Finding the biaxial strain in the (001) plane at which ZrSi2GeO8 (C2/m) has the wanted volume per atom

Using rigid-ion Morse in LAMMPS 22 Jul 2025, we search for the biaxial strain in the (001) plane that brings the volume per atom of ZrSi2GeO8 (C2/m) to 9.888 Å³, accepting any result within 0.010 Å³. We can run the calculation at 0, +0.8, +1.6 and +2.4 %, but not at settings between these values.

The first run, at 0 %, gives 9.640 Å³.

Our current value was too low. Physics helps here: stretching a crystal usually gives it more volume. That fixes the side of the next setting, +0.8 %, and the run there gave 9.725 Å³.

The last two runs define a straight line that crosses the target at about +2.33 %. At +2.4 %, the closest setting we can use, the result is 9.893 Å³.

This result is inside the tolerance, so the search is complete.